Which pressure gives Si4Ge4PbC (R3m) a density of 5.420 g/cm³, within 0.020 g/cm³? To find out, we ran rev-vdW-DF2 calculations in VASP 6.6.1 at several settings. We were able to run the calculations at 0, 2, 4 and 6 GPa, and at no other settings.

The first run, at 2 GPa, gives 5.098 g/cm³. Because pressure raises the density, a result that is too low tells us which side of the range to try next. We therefore choose 4 GPa and obtain 5.254 g/cm³.

Drawing a straight line through the two most recent points gives roughly 6.1 GPa for the target. The closest setting we can use is 6 GPa, and it yields 5.407 g/cm³. Since this matches the target of 5.420 g/cm³ within the tolerance, no further runs are needed.